# A search over crystals of space group C2/c for a given minimum direct gap

Among 11 crystals of space group C2/c, I looked for one with a minimum direct gap of 2.3 eV to within 0.1 eV. The calculations were done with PBE in VASP 6.6.1, one candidate at a time. The structures used here come from an earlier relaxation with PBEsol, not with the method used for these values.

We already know the mean atomic mass of all the candidates. They are listed here:

| candidate | mean atomic mass (u) |
|---|---|
| Sr2ScTaO6 | 49.71 |
| CaC2 | 21.37 |
| ScCuW2O8 | 50.35 |
| MgGeO3 | 28.99 |
| TiO2 | 26.62 |
| LaNbO4 | 49.30 |
| Hg2P3Cl | 88.26 |
| AlCuW2O8 | 48.85 |
| SiGe | 50.36 |
| Ge2SnO6 | 40.00 |
| InCuW2O8 | 56.17 |

In earlier results for crystals of space group C2/c, the ones with a higher mean atomic mass were mostly the ones whose minimum direct gap was smaller, and that guided the order of the search. Starting with AlCuW2O8, the result was 1.0 eV. The value is too low, so the next choice was MgGeO3, whose mean atomic mass is lower at 28.99 u. It came out at 2.7 eV. From the two latest results, a straight line suggests a mean atomic mass of roughly 33.66 u. Among the remaining candidates, Ge2SnO6 is closest with 40.00 u. Its result was 2.3 eV. Since that is close enough to 2.3 eV, this crystal is the one the search was meant to find, and the search ends after three runs.